Determination of the strain along [010] under uniaxial stress at which GaPO4 (C222_1) attains a specified transverse strain

For GaPO4 (C222_1), the strain along [010] under uniaxial stress is to be found at which the transverse strain equals 0.367 % within 0.030 %. Runs are made with PBEsol in the unnamed code. No settings other than -1.6, -0.8, +0.8 and +1.6 % are available for runs.

The first run, at +0.8 %, gives -0.161 %.

So far the value is too low. It is known that a crystal that is stretched in one direction usually shrinks across it, and the search is therefore moved to -1.6 %, where 0.348 % results.

Agreement with the target within the tolerance is reached, and the search is closed, two runs having been made.